**Search over compressive stress along x for a target band gap in TiO2 (anatase)**

The search described below seeks the compressive stress along x at which TiO2 (anatase) has a band gap of 2.55 eV, within 0.01 eV, with every run done with r2SCAN in the unnamed plane-wave code. Runs are available at -5, 0, 1 and 2 GPa and at no other settings, which means the setting in question can only be one of these.

At 0 GPa, the first value obtained is 2.53 eV.

This is too low, and since one run alone does not show which way to go, a second run is made at -5 GPa, giving 2.47 eV.

Drawing a straight line through the two most recent points puts the target at roughly 1.7 GPa, and the run at 2 GPa, the nearest available setting, yields 2.57 eV.

From a straight line through the last two runs, the target should be reached at about 0.6 GPa. The next run is therefore made at 1 GPa, the nearest setting available, and gives 2.55 eV.

The run at 1 GPa, with 2.55 eV, meets the target of 2.55 eV, and the search ends after four runs.